## Search over biaxial strain in the (001) plane for a wanted volume per atom of BiSb3Te5Se (R3m)

It was to be found at which biaxial strain in the (001) plane the volume per atom of BiSb3Te5Se (R3m) comes to 31.374 Å³, within 0.050 Å³. For this, calculations were run with r2SCAN+D3(BJ) in VASP. The settings at which runs are possible are limited to -3, -2, -1 and 0 %.

The search was started at 0 %, where 32.278 Å³ was obtained. The run so far gave a value that is too high, and stretching a crystal usually gives it more volume. This points towards -1 %, which was run next and gave 31.978 Å³. By a linear estimate through the last two runs, about -3.0 % would be needed. At -3 %, the nearest setting available, 31.344 Å³ was obtained. This agrees with the target of 31.374 Å³ within the tolerance. In total, three runs were made.